This section looks for the biaxial strain in the (001) plane at which BiSCl (Pnma) has a volume per atom of 25.861 Å³. A deviation of 0.010 Å³ is allowed. The calculations use r2SCAN+D3(BJ) in VASP 6.6.1. We were limited to runs at -1, -0.5, 0, +0.5 and +1 %.

The first calculation is at +0.5 %. The result is 25.806 Å³. So far the result is too low. Since stretching a crystal usually gives it more volume, the next setting should be +1 %. The run with +1 % gives 25.865 Å³. The target of 25.861 Å³ is met within the tolerance. The search took two runs.